Finding the share of C replaced by N that gives Sc4C3 (R-3m) the lattice parameter a I want

The aim is to locate the share of C replaced by N for which the lattice parameter a of Sc4C3 (R-3m) comes to 3.687 Å within 0.002 Å, using LDA in the unnamed code. Only 0, 4.76, 8.33 and 16.67 % are available as settings for the runs.

The first run, at 16.67 %, gives 3.667 Å. The first run used the setting at the very end of the range, and its result was too low, so the search continued with the settings on the only side left, beginning with 8.33 %. It gave 3.675 Å. The direction was right, but the step was too small. Going further, to 4.76 %, yields 3.686 Å. That falls within the tolerance, so no further runs are needed.